### Matching a chosen density within crystals that contain oxygen

The search covers 8 crystals that contain oxygen, looking for a density of 6.773 g/cm³ give or take 0.100 g/cm³. Each candidate is calculated in turn, with PET-MAD-S 1.6 in UPET 0.3.1.

Below are the candidates and their already known mean atomic mass.

```
candidate    structure  mean atomic mass (u)
MoPbO4          I4_1/a                  61.2
ZrHfTiPb3O9       P3m1                  72.2
Mg2HfO4           Imma                  41.6
K2CO3           P2_1/c                  23.0
Ba2I2O            Cmmm                 108.9
Ga3InO6             Cm                  42.0
NaLiMo2O6          R32                  31.8
ScPO4         I4_1/amd                  23.3
```

In earlier results for crystals that contain oxygen, the density was mostly higher where the mean atomic mass was higher. This rule, limited to crystals that contain oxygen, informs the selection. First candidate: Ga3InO6. It gives 6.128 g/cm³. Below the target, so the search moves to a higher mean atomic mass. MoPbO4, with 61.2 u, gives 6.816 g/cm³. That result meets the target of 6.773 g/cm³, and the search stops after two runs.